## Finding the strain along [001] under uniaxial stress that gives IrSi2 (fluorite) the wanted uniaxial stress

So here's the problem: for IrSi2 (fluorite), what strain along [001] under uniaxial stress gives a uniaxial stress of 0.3 GPa, to within 0.1 GPa? We'll work it out with optB88-vdW calculations in SIESTA. We can only run the calculation at a fixed set of settings, namely -2.4, -1.2, +1.2 and +2.4 %.

At -1.2 %, the first calculation comes out at -0.3 GPa. The value so far is too low. We know that more stretching needs more tensile stress, so the next setting should lie on the side that corrects this. That points to +1.2 %, which gives 0.3 GPa. So the result falls within the tolerance, and the search is finished after two runs.